We search 11 crystals of space group Cm that contain lead for a maximum zone-centre phonon frequency without LO shift of 162.4 cm⁻¹, allowing 20.0 cm⁻¹. The maximum zone-centre phonon frequency without LO shift of each candidate is computed separately with MACE-MPA-0 in MACE 0.3.16. The table lists the bulk modulus for each candidate, taken from earlier calculations.

```
candidate     bulk modulus (GPa)
GeSnPb5C5                     76
ZrSnPb2Se6                    14
Ge3Pb                         49
Si5SnPbC5                     83
ZnPb3Se2S2                    18
GeSnPb3                       30
GeSn3Pb4                      30
Sr2Pb2As3Cl3                  23
Si5Ge6Pb                      65
SrZr2PbO6                    125
Sn4Pb2Se5S                    44
```

Earlier results for crystals of space group Cm that contain lead show that those with a higher bulk modulus mostly have a higher maximum zone-centre phonon frequency without LO shift. This guides the choice of candidates.

Starting with GeSnPb5C5, we obtain 461.8 cm⁻¹. Since the value is above the target, we turn to GeSn3Pb4, with a lower bulk modulus of 30 GPa. It returns 167.6 cm⁻¹. That meets the target of 162.4 cm⁻¹ within the tolerance. The search ends here, after two runs.